**Using the shear strain between [0001] and [1-100] to bring the mean nearest-neighbour distance of Ba3ZrTi2O9 (P-3m1) to a chosen value**

We used Quantum ESPRESSO 7.5 with PBEsol to work out which shear strain between [0001] and [1-100] gave Ba3ZrTi2O9 (P-3m1) a mean nearest-neighbour distance of 2.1537 Å, allowing 0.0007 Å either way. Only the settings 0, +1.5, +3 and +4.5 % are admissible for the calculations.

At 0 %, the starting point, the calculation gave 2.1585 Å.

That first run, at the outermost setting, gave a value that was too high. Nothing lay past it, so we went the other way to +1.5 %, and the result was 2.1535 Å.

So we had hit the target within the tolerance and stopped.

For exactly 2.1537 Å, interpolating between the runs gave a setting of about +1.44 %.